For Al2Ga2In3P7 (R3m), the aim is a volume per atom of 23.6 Å³, within 0.1 Å³. The question is what biaxial strain in the (10-10) plane gets there, and PET-OMat-S calculations in UPET answer it. Not every setting is open to calculation. Runs can be carried out at -1.2, 0, +1.2 and +2.4 % only.

At 0 %, the starting point, the result is 23.2 Å³. The result so far is too low, and physics points the way: stretching a crystal usually gives it more volume. Moving accordingly to +1.2 % gives 23.6 Å³. This lands close enough to the target of 23.6 Å³, and the search stops there.